Target: a shear modulus of 34.4 GPa, within 3.0 GPa. The candidates are 12 crystals of space group R-3. Their shear modulus is calculated one by one with PBE in VASP 6.6.1.

Earlier calculations supply the mean nearest-neighbour distance. The table gives it for every candidate.

```
candidate  mean nearest-neighbour distance (Å)
LaScB2O6                                1.5702
ZnGeO3                                  1.9256
CaPdBr6                                 2.5722
ZnSiCl6                                 2.2778
KSbO3                                   2.1460
ZnPbCl6                                 2.5012
La2AlGaO6                               2.0354
Al3GaO6                                 1.8820
CaSc2SnO6                               2.0889
ZnGeCl6                                 2.3680
ZnSnCl6                                 2.4940
Ti2SnPbO6                               2.0087
```

Earlier results cover crystals of space group R-3. In them, a lower shear modulus usually accompanies a larger mean nearest-neighbour distance. That trend guides which candidate comes next. A first calculation for ZnGeO3 gives 47.0 GPa. The result is too high. Next comes La2AlGaO6, with a larger mean nearest-neighbour distance of 2.0354 Å. Its value is 78.4 GPa. Against the rule of thumb, La2AlGaO6 moved the value away from the target. The mean nearest-neighbour distance does not settle everything. The search carries on. Since the result exceeds the target, the next candidate should have a larger mean nearest-neighbour distance. This is ZnSnCl6 (2.4940 Å), which gives 14.0 GPa. Linear estimate: the target lies at a mean nearest-neighbour distance of about 2.3487 Å. Among those left, ZnGeCl6 is closest, with 2.3680 Å. It gives 14.1 GPa. That is too low. The next candidate has a smaller mean nearest-neighbour distance. It is KSbO3, with a mean nearest-neighbour distance of 2.1460 Å. It gives 31.9 GPa. The match is found. The search ends here, after five runs.